Among 12 crystals that contain arsenic, we look for one whose band gap is 0.9 eV, to within 0.1 eV. Each candidate is calculated separately with PBE+D3, using CP2K. Before these calculations, the structures were relaxed with a different method, PBE.

Below, the candidates are listed with their mean atomic mass, which we know beforehand.

```
candidate,structure,mean atomic mass (u)
Ga2AsP,C2/m,61.3
AlGa2SbAs2,Cm,73.0
GaInSbAs,P3m1,95.3
ZnAs,Pbca,70.2
AlGa3As2P2,Pmm2,56.0
Al2Ga2Sb3As,Amm2,79.2
Al6GaSbAs6,Imm2,57.4
Ga5Sb4As,Imm2,91.1
Al6GaAs6P,Imm2,50.9
Al4As3P,Amm2,45.5
Al5As4P,R3m,46.6
Ga3InAs4,P-43m,78.0
```

In earlier results for crystals that contain arsenic, crystals whose mean atomic mass is higher mostly have a band gap that is smaller. This gives us a reasonable order in which to try the candidates. The calculation for AlGa3As2P2 comes first and gives 1.1 eV. We are above the target, and a crystal with a higher mean atomic mass comes next: Ga2AsP, at 61.3 u. Its result is 0.4 eV. From a linear estimate based on the last two runs, the target should lie at a mean atomic mass near 57.5 u. The closest candidate left is Al6GaSbAs6, with 57.4 u. Its result is 1.0 eV. The result lies within the tolerance, which makes this the crystal sought. No further candidates need to be checked.